Calculations with rigid-ion Morse in LAMMPS are used to find a suitable strain along [100] under uniaxial stress for TiSiO4 (Cmmm). The target is a volume per atom of 9.452 Å³. The tolerance is 0.007 Å³. Runs are possible only at the following settings: 0, +0.8, +1.6 and +2.4 %.

The first run is at +2.4 %. It gives 9.467 Å³. The current value is too high. It is known that stretching a crystal usually gives it more volume. The search therefore moves to +0.8 %, which gives 9.400 Å³.

Since the target lies between the values at +0.8 % and +2.4 %, the search narrows to that range. The next setting is +1.6 %. It gives 9.433 Å³. The results for the neighbouring settings +1.6 % and +2.4 % enclose the target of 9.452 Å³. Both lie outside the tolerance. The workflow reports +2.4 % as the closest, with 9.467 Å³. A straight line through the two results crosses the target at about +2.05 %.